To find a crystal among 8 films that contain nitrogen whose electron affinity equals 2.354 eV within 0.080 eV, we calculated the electron affinity candidate by candidate using BLYP in SIESTA 5.4.2. The geometries underlying these results were relaxed with PBE in a preceding step. The following table gives, for each candidate, the band gap known from earlier calculations.

\begin{tabular}{lrrr}
\hline
candidate & crystal structure & film & band gap (eV) \\
\hline
ZnGeN2(11-20) & R3m & 4.8 Å & 0.56 \\
YSc4N5(010) & Immm & 9.2 Å & 0.21 \\
B4AsPN2(11-20) & R3m & 5.9 Å & 0.96 \\
In2PN(110) & – & 8 Å, N at the surface & 0.21 \\
YScInN3(11-20) & P3m1 & 10.1 Å & 1.00 \\
CaZrPN(11-20) & R3m & 7.1 Å & 0.83 \\
AlGaIn2N4(010) & Cm & 8.4 Å & 0.93 \\
ScAl2N3(10-10) & P-3m1 & 9.1 Å & 1.33 \\
\hline
\end{tabular}

Since earlier results for films that contain nitrogen show that a smaller electron affinity is mostly found where the band gap is larger, the search was directed accordingly. The search started with AlGaIn2N4(010), whose electron affinity comes out as 4.159 eV. This is above the target, so we turned to a crystal with a larger band gap, namely ScAl2N3(10-10) (1.33 eV), which gives 2.376 eV. This crystal is therefore the one sought, and the search ended after two runs.